A target band gap among crystals of four elements

We searched 13 crystals of four elements for a band gap of 2.12 eV within 0.10 eV, calculating one candidate at a time with HSE06 in VASP 6.6.1. Prior to these runs, each structure was relaxed with r2SCAN.

Listed below is the mean atomic mass of each candidate, already known:

| candidate | structure | mean atomic mass (u) |
|---|---|---|
| CsSnI2Cl | P4/mmm | 108 |
| Sc2AlGaN4 | P2/m | 30 |
| Ga3In4BSb8 | P3m1 | 103 |
| AlBSbAs | Pm | 59 |
| YSc2In2N5 | Immm | 48 |
| HfBeAg2S4 | I-42m | 66 |
| Sc2TiPbO6 | R32 | 44 |
| CdHgSn2Se2 | Pmma | 118 |
| Hf2Sn2SeS7 | Cm | 75 |
| KLiMnCl6 | P312 | 35 |
| Y3Sc2InN6 | P3m1 | 46 |
| CdCu2SiTe4 | Ama2 | 97 |
| ZrHf2TiO8 | Immm | 52 |

The choice is guided by earlier results for crystals of four elements: where the mean atomic mass is higher, the band gap is mostly smaller.

First up is CdCu2SiTe4: 1.09 eV.

Below the target, hence Hf2Sn2SeS7 next, whose mean atomic mass of 75 u is lower. Result: 1.02 eV.

The result for Hf2Sn2SeS7 moved away from the target, against the rule of thumb, so the mean atomic mass is not all that counts. The search continues. Since the value is too low, we pick YSc2In2N5 with its lower mean atomic mass (48 u) and obtain 2.17 eV.

That is within tolerance. This crystal is the one looked for, and the search ends.